# Looking among crystals that contain oxygen for a set longitudinal speed of sound

Which of 11 crystals that contain oxygen has a longitudinal speed of sound of 7.9 km/s, to within 0.1 km/s? The longitudinal speed of sound is calculated with PBEsol+D3(BJ) in SIESTA, one candidate at a time.

Each candidate's mean atomic mass is known beforehand. The values are as follows.

| candidate | structure | mean atomic mass (u) |
|---|---|---|
| LuAl3O6 | R3 | 35.2 |
| SrMg3O4 | Pm-3m | 28.1 |
| SrMgO2 | P4/mmm | 36.0 |
| MgO | rock salt | 20.2 |
| ZnSnO3 | R32 | 46.4 |
| AlInO3 | R3c | 38.0 |
| Ca8Bi4SO | Cmmm | 86.0 |
| In2O3 | R-3c | 55.5 |
| GeO2 | rutile | 34.9 |
| BaSrAgSbO6 | I-4 | 55.1 |
| SrO | rock salt | 51.8 |

Earlier results for crystals that contain oxygen show that those with a higher mean atomic mass mostly have a lower longitudinal speed of sound. This guides the choice here, though the rule is drawn from crystals that contain oxygen only.

For LuAl3O6, the first candidate, the longitudinal speed of sound is 7.5 km/s.

Below the target, so the search moves to a lower mean atomic mass. SrMg3O4, with 28.1 u, gives 7.9 km/s.

The crystal matches the target of 7.9 km/s, so no further crystals need checking.